Question: at which pressure does the mean nearest-neighbour distance of ZnCdSi (P-6m2) reach 2.556 Å, within 0.004 Å? We answer this with PBE calculations in GPAW. Runs can be done at 0, 4, 8 and 12 GPa and nowhere else. Any answer has to come from one of these settings.

Starting point: 0 GPa. This gives 2.621 Å. The last result is too high. The relevant physics is that pressure usually brings the atoms closer together. 8 GPa lies on the side this suggests. Its result is 2.559 Å. This value is close enough to the target of 2.556 Å. The search took two runs.